Among 10 crystals that contain ruthenium, a crystal with a degree of spin polarisation near the Fermi level of 24.40 %, within 3.00 %, is sought. Each candidate is calculated in turn with LAK using VASP 6.6.1. The calculations used structures previously relaxed with PBEsol. Each candidate is listed below with its mean atomic mass, which is already known.

```
candidate	structure	mean atomic mass (u)
Co2NiRu	P3m1	69
TaRuO4	Cmmm	58
KCeRu2O6	P4/mmm	48
CoRu2Mo	P-6m2	89
CoIrRu2	P-6m2	113
Co3RuSi4	R3	49
Sr2TiRuO6	P4/mmm	42
CoNi2Ru	R-3m	69
Co2Ru2Si3Ge	Pm	60
KGdRu2O6	P4/mmm	49
```

As a guide, earlier data on crystals that contain ruthenium show that the degree of spin polarisation near the Fermi level is mostly lower for those whose mean atomic mass is higher. The first candidate is KGdRu2O6, with a calculated degree of spin polarisation near the Fermi level of 83.60 %. The result is too high. The next candidate, CoRu2Mo, has a higher mean atomic mass (89 u) and gives 24.92 %. The search ends here, since this crystal meets the target within the tolerance.